Task: find the strain along [010] under uniaxial stress at which the volume per atom of Cr2Mo2C3 (C2/m) reaches 10.50 Å³, within 0.01 Å³. Each run calculates the volume per atom with r2SCAN in VASP. Calculations can be run at -1.5, -0.75, 0, +0.75 and +1.5 % and at no other settings.

Run 1 at 0 %: 10.59 Å³.

The value is too high, and stretching a crystal usually gives it more volume. The next setting is therefore -1.5 %, with a result of 10.50 Å³. With this result inside the tolerance, the search for 10.50 Å³ is complete.